For GeBi2Te4 (R-3m), the task is to find the pressure at which the band gap equals 0.370 eV to within 0.010 eV. The runs below are PBE calculations done in CP2K. Before these calculations, the structures had been relaxed with another method, rev-vdW-DF2. Keep in mind that the settings are fixed in advance. Only 0, 1.5, 3 and 4.5 GPa can be used.

The first run, at 0 GPa, gives 0.495 eV.

The first run used a setting at one end of the range, and its value came out too high. Only settings on one side remain, so the next run uses 1.5 GPa. It gives 0.413 eV.

Since the last step fell short of the target, we go on to 3 GPa. The result is 0.370 eV.

This meets the tolerance, and the search finishes.